**Finding the strain along [100] under uniaxial stress that gives Ga2PN (Cm) a chosen mean nearest-neighbour distance**

Our target is a mean nearest-neighbour distance of 2.056 Å for Ga2PN (Cm), within 0.001 Å. We vary the strain along [100] under uniaxial stress and calculate each setting with PBEsol in VASP. Runs are available at -1, 0, +1 and +2 % and at no other setting, so the answer must be one of these.

Our first setting is 0 %. It gives 2.058 Å.

The last value is too high, and stretching a crystal usually moves its atoms apart. So we step to -1 %, where the calculation returns 2.055 Å. The result matches 2.056 Å within the tolerance, which ends the search.